The question here is the pressure at which Al2Au (antifluorite) attains a volume per atom of 17.20 Å³, within 0.04 Å³, and it is answered by calculations with PBEsol in VASP 6.6.1. Runs could be performed at 0, 1.5, 3 and 6 GPa and at no other settings.

At 0 GPa, the first run yields 18.01 Å³. Here the value was too high, and pressure lowers the volume per atom. The next setting chosen on that basis was 3 GPa, giving 17.57 Å³.

A straight line through the last two runs reaches the target at about 5.5 GPa. The nearest available setting is 6 GPa, which gives 17.19 Å³. Since this is within the tolerance of the target value, the search was complete after three runs.